**Screening of films that contain barium for a target electron affinity**

The question is which of 14 films that contain barium has an electron affinity of 1.079 eV, within 0.100 eV. The electron affinity is calculated for one candidate at a time with HSE06@PBE in GPAW. Structural relaxation preceded the calculations and was carried out with PBEsol. The following table lists the candidates together with their band gap, taken from earlier calculations.

| candidate | crystal structure | film | band gap (eV) |
|---|---|---|---|
| BaCSNCl(010) | P2_1/m | 11.4 Å | 5.159 |
| BaCa2F6(10-10) | P-3m1 | 14.0 Å | 7.555 |
| Ba2SnO4(001) | I4/mmm | 13.3 Å | 3.940 |
| BaLiGaP2(100) | I-4m2 | 7.9 Å | 0.682 |
| BaSeO3(010) | P2_1/m | 11.3 Å | 4.916 |
| BaS(110) | – | 11 Å, Ba at the surface | 2.595 |
| BaSnPbO4(001) | – | 13 Å, Pb at the surface | 3.667 |
| BaSrO4(100) | Pmn2_1 | 10.1 Å | 3.951 |
| BaPbTe2(110) | – | 10 Å, Pb at the surface | 1.249 |
| Ba2LiReO6(110) | Fm-3m | 11.4 Å | 3.339 |
| BaSrSnO4(001) | – | 13 Å, Sr at the surface | 4.153 |
| BaZnAsF(100) | P4/nmm | 4.2 Å | 1.746 |
| Ba2ZnO3(001) | C2/c | 18.7 Å | 3.951 |
| BaLa2ZrO6(001) | P2_1/c | 6.0 Å | 4.249 |

For films that contain barium, previous calculations indicate that the electron affinity is mostly smaller where the band gap is larger. The candidates are selected on this basis. For BaSnPbO4(001), the first candidate, the calculation gives 2.525 eV. This is too high, so a crystal with a larger band gap is taken next: BaCSNCl(010), with a band gap of 5.159 eV. It gives 1.124 eV. The crystal thus meets the target of 1.079 eV, and no further candidate is examined.